Using r2SCAN in Quantum ESPRESSO 7.5, we calculated the minimum direct gap for one candidate at a time in order to find which of 13 crystals that contain carbon reaches 3.782 eV within 0.200 eV. Prior to these calculations, all structures were relaxed with PBE.

For each candidate the mean atomic mass is already available, and the values are listed below.

| candidate | mean atomic mass (u) |
|---|---|
| Al2CS (R3m) | 25 |
| BaMgC2O6 (R-3c) | 28 |
| Sc2CS (P3m1) | 33 |
| SrC2 (I4/mmm) | 37 |
| CaCO3 (Ama2) | 20 |
| TiSi5C6 (P3m1) | 22 |
| SiC (wurtzite) | 20 |
| HfC (P6_3mc) | 95 |
| LiC (Immm) | 9 |
| SiC2 (P3m1) | 17 |
| HfSi5C6 (P3m1) | 33 |
| NaC (I4_1/acd) | 18 |
| HfTiSi2C4 (P3m1) | 41 |

For crystals that contain carbon, previous calculations indicate that those with a higher mean atomic mass mostly have a smaller minimum direct gap, and the next candidate was chosen on this basis.

TiSi5C6 was calculated first, with a minimum direct gap of 1.664 eV.

The result lies below the target. The next candidate, SiC2, has a lower mean atomic mass (17 u) and gave 2.813 eV.

With the result below the target, the search moved to LiC, whose mean atomic mass is lower at 9 u, and obtained 3.922 eV.

This crystal thus satisfies the target of 3.782 eV and concludes the search.